Using r2SCAN in the unnamed plane-wave code, candidates from 11 crystals of space group P4/mmm that contain iridium are calculated one after another to find a c-axis Drude plasma energy of 4.7 eV, within 0.1 eV. Each candidate's Fermi velocity, known from earlier calculations, appears in the following table.

| candidate | mean Fermi velocity (×10⁵ m/s) |
|---|---|
| Cu2AgIr | 5.3 |
| IrW | 8.4 |
| Al2RhIr | 4.8 |
| CuIr2W | 5.5 |
| In2CuIr | 4.6 |
| AlGaIr2 | 3.6 |
| NbCu2Ir | 3.7 |
| Al2CuIr | 7.4 |
| NbIrRu2 | 4.9 |
| TaCuIr2 | 6.0 |
| Ga2CuIr | 4.9 |

Earlier results for crystals of space group P4/mmm that contain iridium show that those with a higher Fermi velocity mostly have a higher c-axis Drude plasma energy, and this guides the choice.

First in line is Al2CuIr, whose c-axis Drude plasma energy is 6.6 eV. Since the result is above the target, the next candidate has a lower Fermi velocity. The choice is Cu2AgIr (5.3 ×10⁵ m/s), which gives 6.2 eV. This is too high, so a crystal with a lower Fermi velocity is next: NbCu2Ir, with 3.7 ×10⁵ m/s. It gives 3.9 eV. A straight line through the last two results puts the target at a Fermi velocity of about 4.3 ×10⁵ m/s. Of those left, In2CuIr comes nearest (4.6 ×10⁵ m/s), and it gives 4.7 eV. Here the search stops, since this crystal meets the target within the tolerance.